Finding the biaxial strain in the (001) plane that sets the mean nearest-neighbour distance of Fe2OF3 (Cmcm)

The task is to find the biaxial strain in the (001) plane at which Fe2OF3 (Cmcm) has a mean nearest-neighbour distance of 2.005 Å, within 0.001 Å. Each trial is a PBE calculation in VASP 6.6.1. The calculations can be carried out only at the following settings: -1, -0.5, 0, +0.5 and +1 %.

The opening run is made at -0.5 %, and it returns 1.999 Å. It is known that stretching a crystal usually moves its atoms apart. With the present result too low, that points us towards +0.5 %, and the calculation there gives 2.006 Å. This meets the target of 2.005 Å within the tolerance, and the search ends after two runs. If we interpolate between the calculated points, exactly 2.005 Å corresponds to about +0.357 %.